### Finding the biaxial strain in the (0001) plane that gives MnRuAs (P-62m) a chosen density

This section looks for the biaxial strain in the (0001) plane that gives MnRuAs (P-62m) a density of 8.69 g/cm³, allowing a tolerance of 0.02 g/cm³. The calculations were carried out with SevenNet-l3i5 in SevenNet. In practice, runs were possible at the following settings and no others: -3, -1.5, 0, +1.5 and +3 %.

A first run was made at 0 %, and the result is 8.59 g/cm³. It is known that stretching a crystal usually lowers its density. As the result up to this point was too low, this pointed towards -3 %, which gave 8.83 g/cm³. The last two runs, joined by a straight line, point to about -1.2 %. At -1.5 %, the closest setting to that, the value is 8.70 g/cm³. The result is within the tolerance of the target, so the search finished after three runs.